## Search among crystals that contain germanium for a chosen minimum direct gap

Which of 8 crystals that contain germanium has a minimum direct gap of 2.808 eV, within 0.090 eV? The minimum direct gap is calculated for one candidate at a time with optB86b-vdW in VASP. The mean nearest-neighbour distances of the candidates come from earlier calculations. They are as follows.

```
candidate  structure  mean nearest-neighbour distance (Å)
GeO2          P6_222                                1.769
Ge2Sb2Te5      P-3m1                                3.003
Hf2SiGeO8       Cmm2                                1.884
GeS              R3m                                2.558
Si5Ge3            Pm                                2.376
Ba2HfGeO6     P4/mmm                                2.150
MgGeP2         P-4m2                                2.416
ZrGeO4         P-4m2                                1.959
```

Among crystals that contain germanium, those with a larger mean nearest-neighbour distance mostly have a smaller minimum direct gap. The search uses this as a guide.

First candidate: MgGeP2, with a minimum direct gap of 0.220 eV. This is too low. A crystal with a smaller mean nearest-neighbour distance is next: GeO2, with 1.769 Å. It gives 2.835 eV. That is close enough to 2.808 eV. This crystal is the one looked for.